I am looking for a crystal among 11 crystals that contain germanium whose band gap is 3.89 eV, give or take 0.20 eV. Each candidate is calculated separately with r2SCAN+D3(BJ) in GPAW 26.7.0. Before these calculations, all structures had been relaxed with r2SCAN. The table below gives the known mean atomic mass of each candidate.

| candidate | mean atomic mass (u) |
|---|---|
| GePb6C5 (P31m) | 114.66 |
| Ge3C (P-4m2) | 57.48 |
| K2GeSnCl6 (Pm) | 48.22 |
| Mg2Ge (antifluorite) | 40.41 |
| K2GeSnI6 (Pm) | 103.09 |
| Cs3AuGe4 (Pmmn) | 110.78 |
| Ge3Sn (P3m1) | 84.15 |
| LiAgGeS3 (P2_1) | 47.27 |
| GeO2 (P6_222) | 34.88 |
| Si3GeO8 (Fmm2) | 23.74 |
| CdGeN2 (I-42d) | 53.26 |

Earlier results for crystals that contain germanium show that those with a higher mean atomic mass mostly have a smaller band gap. This relation guides the choice among the candidates. Starting with LiAgGeS3, I obtain a band gap of 2.05 eV. Since the result is below the target, I picked a crystal with a lower mean atomic mass: Si3GeO8, at 23.74 u. It gives 5.56 eV. The straight line through the last two results meets the target near a mean atomic mass of 34.94 u, so I ran GeO2, whose mean atomic mass of 34.88 u is the closest left. It gives 3.95 eV. This crystal meets the criterion, so I stopped after three runs.